The search seeks, among 10 films that contain aluminium, one with an ionisation energy of 5.64 eV to within 0.06 eV, calculating each candidate in turn with r2SCAN in GPAW.

The band gap of each candidate, known from earlier calculations, is listed below.

```json
[
  {"candidate": "Al4SbAs2P(11-20)", "crystal structure": "P3m1", "film": "10.2 Å", "band gap (eV)": 1.41},
  {"candidate": "InAlN2(010)", "crystal structure": "Cm", "film": "8.3 Å", "band gap (eV)": 1.40},
  {"candidate": "Al2GaSb2As(010)", "crystal structure": "Imm2", "film": "12.7 Å", "band gap (eV)": 0.76},
  {"candidate": "Al2SbAs(11-20)", "crystal structure": "R3m", "film": "4.2 Å", "band gap (eV)": 2.04},
  {"candidate": "AlGaS3(010)", "crystal structure": "Cc", "film": "9.6 Å", "band gap (eV)": 2.40},
  {"candidate": "YAlO3(11-20)", "crystal structure": "R-3c", "film": "10.6 Å", "band gap (eV)": 4.76},
  {"candidate": "AlInAs2(11-20)", "crystal structure": "P3m1", "film": "8.3 Å", "band gap (eV)": 1.81},
  {"candidate": "Al2InSb2As(010)", "crystal structure": "Cm", "film": "4.4 Å", "band gap (eV)": 1.74},
  {"candidate": "Al2PN(010)", "crystal structure": "Cm", "film": "5.2 Å", "band gap (eV)": 2.10},
  {"candidate": "AlN(110)", "crystal structure": "zinc blende", "film": "10.8 Å", "band gap (eV)": 3.15}
]
```

In earlier results for films that contain aluminium, those with a larger band gap mostly showed a higher ionisation energy. Candidates are chosen with this in mind.

1. Al4SbAs2P(11-20) is taken first and gives 5.22 eV.
2. Too low, so the search turns to a larger band gap, choosing Al2PN(010) (2.10 eV), which gives 5.68 eV.

This crystal meets the criterion, and the search concludes after two runs.